At which strain along [010] under uniaxial stress does the uniaxial stress of IrRu4 (Cm) come to 8.4 GPa, within 2.0 GPa? Calculations with MACE-MPA-0 in MACE answer this. Calculations can be carried out for -3, -1.5, +1.5 and +3 % only, and at no other setting.

The search starts at +3 %, which gives 15.3 GPa. Value so far: too high. Known behaviour: more stretching needs more tensile stress. Next setting: -1.5 %, result -9.7 GPa.

The last two runs, joined by a straight line, give an estimate of about +1.8 %. The next run is at +1.5 %, the nearest setting available, and gives 8.4 GPa. This is within tolerance of the target, and the search ends.